Cs2SnCl6 (Fm-3m): setting the maximum zone-centre vibration frequency by share of Cl replaced by Br

Our goal here: a maximum zone-centre vibration frequency of 282 cm⁻¹ for Cs2SnCl6 (Fm-3m), within 3 cm⁻¹, by choosing the right share of Cl replaced by Br. All runs are done with PBEsol in VASP. Calculations are limited to this set: 0, 16.7, 50, 83.3 and 100 %.

The first setting is 16.7 %, which gives 290 cm⁻¹. That is too high. One run does not tell us which way to go, so we make a second run at 50 %, which gives 282 cm⁻¹. This value is close enough to the target, and we stop after two runs.